Biaxial strain in its plane as a control on the ionisation energy of CuF2 (single layer)

This search targets an ionisation energy of 8.023 eV, within 0.005 eV, for CuF2 (single layer). The variable is the biaxial strain in its plane, and r2SCAN calculations in VASP supply each value. We restrict the runs to -1.2, 0, +1.2 and +2.4 %, and no intermediate settings are computed.

The search starts at 0 %, where the result is 7.982 eV. This is too low, and a single run does not show which way to go, so a second run follows at +2.4 %. It gives 8.053 eV. A straight line through the last two runs reaches the target at about +1.4 %. The nearest available setting is +1.2 %, and it gives 8.021 eV. This is within the tolerance of the target value, so the search ends.